We search among 10 crystals that contain mercury for one whose minimum direct gap equals 2.47 eV to within 0.06 eV. Each candidate is calculated in turn, using PBEsol in VASP. Each candidate's mean atomic mass, known beforehand, appears in the table that follows.

| candidate | mean atomic mass (u) |
|---|---|
| MgCd3HgS5 (R3m) | 72.2 |
| Mg2ZnHg3O6 (C2/m) | 67.6 |
| Zn3HgSeS3 (Pm) | 71.5 |
| HgPb2Te2S (P3m1) | 150.4 |
| Zn2HgTe3 (P3m1) | 119.0 |
| Li4HgP2 (R-3m) | 41.5 |
| Zn2CdHg3S6 (P3m1) | 86.4 |
| Be7HgTe2S6 (P3m1) | 44.5 |
| TiHgB2O6 (R-3) | 36.6 |
| Mg3Hg2Se3S2 (R3m) | 77.5 |

In earlier results for crystals that contain mercury, a higher mean atomic mass has mostly been accompanied by a smaller minimum direct gap. We use this trend to decide which of the candidates to examine.

The first candidate is Mg3Hg2Se3S2, and its minimum direct gap comes out as 0.21 eV. The result falls short of the target. We therefore choose TiHgB2O6, with its lower mean atomic mass of 36.6 u, and the calculation gives 2.45 eV. Because this result meets the target of 2.47 eV within the tolerance, this crystal is the one the search was after.